Calculations with PBE in GPAW 26.7.0 are used to find the biaxial strain in the (0001) plane at which GaAlAs2 (R3m) has a mean nearest-neighbour distance of 2.4943 Å, to within 0.0005 Å. The choice is limited to -1, 0, +1 and +2 %, because runs were possible only at these settings.

We start at 0 %, which gives 2.4872 Å.

Up to this point the value was too low. It is known that stretching a crystal usually moves its atoms apart, so the search moved to +1 % and obtained 2.4932 Å.

This moved toward the target without reaching it, so we go further to +2 %, which gives 2.4944 Å.

The difference from the target is within the tolerance, and the search was complete after three runs.